Finding the pressure at which GaAs (NiAs type) has the wanted lattice parameter c

We want to find the pressure at which the lattice parameter c of GaAs (NiAs type) comes to 6.267 Å, to within 0.010 Å, using PBEsol calculations in Quantum ESPRESSO. The calculations can be done at 0, 4, 8 and 12 GPa and at no other settings.

The search begins at 8 GPa, with a result of 6.232 Å.

Our current value was too low. Physics helps here: pressure usually shortens the lattice parameters. That fixes the side of the next setting, 4 GPa, and the run there gave 6.290 Å.

We stopped here with no setting inside the tolerance. The results for 4 GPa and 8 GPa, two neighbouring settings, lie on either side of 6.267 Å. The closest is 4 GPa with 6.290 Å, and a straight line between the two points reaches the target near 5.6 GPa.